We looked for a crystal among 10 crystals that contain lutetium whose mean nearest-neighbour distance is 1.91 Å, within 0.02 Å, calculating one candidate at a time using SevenNet-l3i5 in SevenNet 0.13.0. The mean atomic mass of every candidate is already known and is listed below.

| candidate | mean atomic mass (u) |
|---|---|
| LuScAl2O6 (P3m1) | 36.99 |
| LuGa2InO6 (R3) | 52.52 |
| La3LuO6 (Cm) | 68.77 |
| Lu3GaInN5 (R3m) | 77.95 |
| LuAlO3 (I4/mcm) | 49.99 |
| LaLuAl2O6 (R3) | 46.38 |
| LuY2ScO6 (R3) | 49.37 |
| LuScGa2O6 (P-3m1) | 45.54 |
| LuScTi2O7 (C2/m) | 38.88 |
| CeLuMgGe2 (Cmmm) | 96.93 |

Within crystals that contain lutetium, the mean atomic mass and the mean nearest-neighbour distance have mostly risen together in earlier results: a higher mean atomic mass, a larger mean nearest-neighbour distance. That helps decide where to look.

Starting with LuY2ScO6, the calculated mean nearest-neighbour distance is 2.16 Å.

Above the target, so the search turns to a lower mean atomic mass. For LuScAl2O6, with a mean atomic mass of 36.99 u, the result is 1.91 Å.

The search is finished: this is the crystal that was sought, found after two runs.